**The density of crystals of space group I4/mmm: a targeted search**

The aim is to find, among 12 crystals of space group I4/mmm, a crystal whose density is 6.28 g/cm³ to within 0.40 g/cm³. Candidates were calculated one after another using LDA in VASP. The table below lists the mean atomic mass of each candidate, which is already known.

| candidate | mean atomic mass (u) |
|---|---|
| Nb2O5 | 38.0 |
| Sr4ZrTiMn2O12 | 39.6 |
| CuPt2 | 151.2 |
| WGe2 | 109.7 |
| Nb2S5 | 49.4 |
| Nb2Se5 | 83.0 |
| MoAs2 | 81.9 |
| LiCl | 21.2 |
| SrAl2Ag2 | 71.5 |
| GaRu3 | 93.2 |
| TaNi3 | 89.3 |
| Zn2AlCu5 | 59.4 |

Earlier results for crystals of space group I4/mmm show that those with a higher mean atomic mass mostly have a higher density. This tendency guides the choice of the next candidate.

The first candidate is GaRu3, whose density comes out as 11.68 g/cm³. The next candidate is Nb2S5, selected for its lower mean atomic mass of 49.4 u, since the previous value was too high. Its result is 2.48 g/cm³. Linear estimate from the last two results: a mean atomic mass of about 67.5 u. The closest remaining candidate is SrAl2Ag2, at 71.5 u. It gives 5.64 g/cm³. Linear estimate from the last two points: target at a mean atomic mass of about 76.0 u. Closest remaining candidate: MoAs2, at 81.9 u. Result: 8.76 g/cm³. No untried candidate has a mean atomic mass in the range from 71.5 u to 81.9 u, which is where the results so far and the guiding rule place the wanted crystal. The search therefore stops here. The nearest value obtained was 5.64 g/cm³, for SrAl2Ag2.